The aim is a mean nearest-neighbour distance of 2.479 Å for MgZnSe2 (Cm), with a tolerance of 0.001 Å. The required strain along [001] under uniaxial stress is located by a series of PBEsol calculations in VASP. The settings considered here are restricted to -2.4, -1.2, 0, +1.2 and +2.4 %.

The first run, at 0 %, yields 2.475 Å.

It is known that stretching a crystal usually moves its atoms apart. With the current value too low, the calculation was therefore repeated at +1.2 %, which yielded 2.478 Å.

The result is therefore sufficiently close to the target of 2.479 Å, and no further runs were needed.